**On the minimum direct gap of crystals that contain tellurium and the search for a target value**

The aim is to find, among 12 crystals that contain tellurium, a crystal whose minimum direct gap equals 0.761 eV to within 0.050 eV. Candidates are evaluated successively by r2SCAN+D3(BJ) calculations with GPAW 26.7.0. All calculations were performed on structures previously relaxed at the PBE level.

For every candidate, the mean atomic mass is available beforehand and is summarized in the table.

\begin{tabular}{lr}
\hline
candidate & mean atomic mass (u) \\
\hline
As2TeS2 (I4\_1md) & 68 \\
MgZn2CdTe4 (P3m1) & 97 \\
ZnCd3Te4 (P-43m) & 114 \\
Zn3CdTe4 (P3m1) & 102 \\
Cd2HgTe3 (P3m1) & 135 \\
SiTeO4 (Cmmm) & 37 \\
Cd4TeSe3 (P3m1) & 102 \\
Ga2TeS2 (I4\_1md) & 66 \\
Cd4Te3Se (Cm) & 114 \\
ZnBeTeSe (P3m1) & 70 \\
Zn3HgTe4 (P3m1) & 113 \\
KAuTe5 (Ibam) & 125 \\
\hline
\end{tabular}

For crystals that contain tellurium, prior data suggest that the mean atomic mass and the minimum direct gap move in opposite directions: a higher mean atomic mass mostly coincides with a smaller minimum direct gap. This relation is used to guide the search.

The search starts with SiTeO4, which gives 1.165 eV. The result being too high, the search proceeds to Ga2TeS2, whose mean atomic mass of 66 u is higher. It returns 2.526 eV. Contrary to the rule of thumb, Ga2TeS2 moved the result away from the target. Evidently the mean atomic mass does not account for everything, and the search goes on. With the result too high, Cd2HgTe3 is selected for its higher mean atomic mass (135 u). Its calculated value is 0.411 eV. A straight line through the last two results places the target at a mean atomic mass of about 124 u. Among the remaining candidates, KAuTe5 (125 u) comes closest and gives 0.716 eV. Its result meets the target of 0.761 eV, so this is the crystal that was looked for.